## Search over biaxial strain in the (10-10) plane for a target volume per atom in Hf3TiAl2C2 (P3m1)

The aim is to find the biaxial strain in the (10-10) plane that brings the volume per atom of Hf3TiAl2C2 (P3m1) to 16.237 Å³, within 0.040 Å³. We answer this with r2SCAN in VASP. The available settings are limited to -1.5, -0.75, 0, +0.75 and +1.5 %.

The first run, at 0 %, gives 15.866 Å³. We know that stretching a crystal usually gives it more volume. As the present value is too low, the search continues with +1.5 % and obtains 16.244 Å³. With 16.244 Å³ at +1.5 %, the target of 16.237 Å³ is met.